The question here is which of 9 crystals that contain nitrogen has a minimum direct gap of 4.3 eV, to within 0.1 eV. I calculated the minimum direct gap of the candidates one after another with LDA, using Quantum ESPRESSO.

From earlier calculations, I compiled the volume per atom of all candidates, as listed below.

```
candidate    structure  volume per atom (Å³)
YScN2             P3m1                 14.77
P3N5              Imm2                  9.05
Sn3N4            Fd-3m                 12.94
Al4InBN6          P3m1                 10.28
BN               P-6m2                  8.61
Y2AlGa2InN6         P1                 13.24
BeCdNCl           P3m1                 16.32
MgGeN2            P3m1                 11.65
Al3InN4           Cmmm                  9.16
```

Within crystals that contain nitrogen, earlier calculations show that the minimum direct gap mostly moves against the volume per atom, such that a larger volume per atom means a smaller minimum direct gap. The search followed this trend. I started the search with P3N5, whose minimum direct gap came out as 3.2 eV. With the result too low, I selected BN, which has a smaller volume per atom of 8.61 Å³. It yielded 4.3 eV. This agrees with 4.3 eV within the tolerance, so no further candidates needed to be examined.